Our question is simple to state: what biaxial strain in the (001) plane brings the strain normal to the plane of Sr2MgCd3Bi2Sb2 (Cm) to −1.492 %, to within 0.200 %? Calculations with PBEsol in the unnamed plane-wave code will tell us. Runs are available at -1.6, -0.8, +0.8 and +1.6 % and at no other settings.

The first run, at −0.8 %, gives 0.775 %. Our current value is too high. Because a crystal that is stretched in a plane usually gets thinner across it, the next run uses +0.8 %, and the result is −0.761 %. Drawing a straight line through the last two results, we expect the target near +1.56 %. We run at +1.6 %, the closest setting we can use, and get −1.506 %. This result is close enough to the target, so the search stops after three runs.

Below is the full list of runs from the steps above, kept in the order in which they were made.

```
strain (%)  normal strain (%)
−0.8                    0.775
0.8                    −0.761
1.6                    −1.506
```